For Ir (fcc), the aim is to find the biaxial strain in the plane normal to [001] at which the pressure comes to 3.3 GPa, within 0.5 GPa, using r2SCAN calculations in the unnamed plane-wave code. Only the settings -3, -2.5, -2, -1.5, -1 and -0.5 % were available for the runs.

With -0.5 % as the first setting, the result is 2.3 GPa. It is known that stretching a crystal lowers the pressure in it. With the present value too low, the next run therefore uses -2 %, which yields 10.1 GPa. Choosing -1 %, which lies between -2 % and -0.5 %, where the target is bracketed, gives 4.8 GPa. Between the neighbouring settings -1 % and -0.5 %, the results bracket the target of 3.3 GPa without either falling inside the tolerance. The search therefore finds no suitable setting. Closest is -0.5 %, which gives 2.3 GPa, and a straight line between the two results meets the target at about -0.70 %.